For WMoSe2S2 (P-6m2), the pressure giving a minimum direct gap of 2.04 eV within 0.01 eV is located by calculations with PBE0 in PySCF. All structures were relaxed with PBE+D3(BJ) before these calculations. Runs can be performed at 2, 4, 6 and 8 GPa, and at no other setting.

The search starts at 8 GPa, with a result of 2.12 eV.

The first run used the extreme setting at one end of the available range, and its value was already too high. Only settings on one side of it could therefore bring the value down, and the next run used 6 GPa, which gave 2.04 eV.

This meets the target within the tolerance. In total, two runs were needed.